# Density across crystals of space group Pca2_1

Question: which of 12 crystals of space group Pca2_1 has a density of 4.405 g/cm³, within 0.300 g/cm³? We calculate the density one candidate at a time, using r2SCAN in VASP.

Known values of mean atomic mass for the candidates:

```
candidate  mean atomic mass (u)
PdPtSe4                     103
PdPtS4                       72
ZrO2                         41
InAlN2                       42
ZnSnN2                       53
TiSe2                        69
ZrS2                         52
HfO2                         70
WMoC                         97
GaAlN2                       31
BeSiN2                       16
ScAlN2                       25
```

For crystals of space group Pca2_1, earlier results link mean atomic mass and density. A higher mean atomic mass usually means a higher density. The choice follows that link.

The search begins with PdPtS4, which gives 6.955 g/cm³.

This is too high. So we pick a crystal with a lower mean atomic mass: ZrS2, at 52 u. It gives 4.256 g/cm³.

This is the crystal the search was after. It took two runs to find it.